Goal: find the biaxial strain in the (010) plane at which the volume per atom of Sb4Te5Se (Cm) reaches 30.740 Å³, within 0.030 Å³. Calculated with LDA in CP2K 2026.2. Settings are limited to -1, -0.5, 0, +0.5 and +1 %. Other values cannot be run.

First calculation at 0 % gives 30.404 Å³.

So far the value is too low. We know that stretching a crystal usually gives it more volume. That points to +0.5 %, which gives 30.570 Å³.

A line through the last two points hits the target near +1.01 %. Closest option is +1 %. Got 30.739 Å³.

This meets the target of 30.740 Å³. Done after three runs.